Among 11 crystals of space group P3m1, I searched for one whose band gap is 2.3 eV to within 0.1 eV. Each candidate was calculated separately with PBE0 in PySCF. I took the structures from an earlier relaxation at the PBEsol level. The table below lists the mean atomic mass of each candidate, which was already known.

| candidate | mean atomic mass (u) |
|---|---|
| CdZnS2 | 60.48 |
| Ca2PI | 59.51 |
| Cd3SeS2 | 80.05 |
| InBN2 | 38.41 |
| Cu2ICl | 72.36 |
| Ca2AsI | 70.49 |
| Al3P2N | 26.15 |
| Cd2TeS | 96.12 |
| Hg3TeS2 | 132.25 |
| GaBN2 | 27.14 |
| ZnHgTeS | 106.41 |

I guide the choice by a trend seen in earlier results for crystals of space group P3m1: those with a higher mean atomic mass mostly have a smaller band gap.

Starting candidate: Hg3TeS2, result 0.0 eV.

To bring the value up, I picked Cd3SeS2, with a lower mean atomic mass (80.05 u), and got 2.2 eV.

This is the crystal the search was meant to find, and no further candidates need checking.